The aim here is to find the biaxial strain in the (0001) plane at which the density of SiO2 (P3_121) reaches 2.543 g/cm³, to within 0.006 g/cm³. This was done with calculations using PET-OMat-S in UPET. It should be said that runs could only be carried out at -1, 0, +1 and +2 %, and no intermediate settings were considered.

A first run was made at 0 %, and the result is 2.502 g/cm³. It is known that stretching a crystal usually lowers its density. As the result up to this point was too low, this pointed towards -1 %, which gave 2.544 g/cm³.

The result is within the tolerance of the target, so the search finished after two runs. Interpolation between the runs places exactly 2.543 g/cm³ at about -0.98 %.